### Screening crystals that contain bismuth for a target minimum direct gap

I am looking for a crystal among 13 crystals that contain bismuth whose minimum direct gap is 0.985 eV, give or take 0.070 eV. Each candidate is calculated separately with MS2 in VASP 6.6.1. All structures used here had already been relaxed with r2SCAN.

Known values of the mean atomic mass for all candidates:

| candidate | structure | mean atomic mass (u) |
|---|---|---|
| KZr2BiO6 | P4/mmm | 52.7 |
| Cs2RbBiH6 | Fm-3m | 56.6 |
| AlBiO3 | R3c | 56.8 |
| Ag3BiS3 | R3c | 89.8 |
| BiSbO3 | R-3 | 75.7 |
| Al2BiSe4 | P4/nnc | 82.7 |
| K2Bi4S7 | C2/c | 87.6 |
| In2BiSe4 | P4/nnc | 107.8 |
| NbBiO4 | Cmc2_1 | 61.0 |
| KSn2BiO6 | P4/mmm | 58.1 |
| CaBiO3 | P2_1/c | 59.4 |
| Bi4TeSeO4 | Cmmm | 110.6 |
| Cs2RbBiF6 | Fm-3m | 67.4 |

Earlier results for crystals that contain bismuth show that those with a higher mean atomic mass mostly have a smaller minimum direct gap. This relation guides the choice among the candidates. First run: K2Bi4S7, giving 1.736 eV. The value lies above the target, which points to a higher mean atomic mass. The next candidate is In2BiSe4, with 107.8 u, and it yields 1.946 eV. The result for In2BiSe4 moved away from the target, against the rule of thumb, so mean atomic mass is not the only factor. I continue the search. Since the result is above the target, I picked a crystal with a higher mean atomic mass: Bi4TeSeO4, at 110.6 u. It gives 1.033 eV. That is within tolerance of the target, so this is the crystal the search was for.